# Search over pressure for a chosen band gap in LiCl (wurtzite)

The aim is to find the pressure at which the band gap of LiCl (wurtzite) reaches 6.077 eV, to within 0.020 eV. The band gap is calculated with PBE in VASP 6.6.1. Calculations are available only at the following settings: 0, 1, 2, 3 and 4 GPa.

A first calculation at 0 GPa gives 5.952 eV.

The first run was made at a setting at one end of the range, and its value was too low, so only settings on one side remain. The next run therefore uses 1 GPa, which gives 6.076 eV. That is close enough to 6.077 eV, and no further runs are made. In total two runs were needed.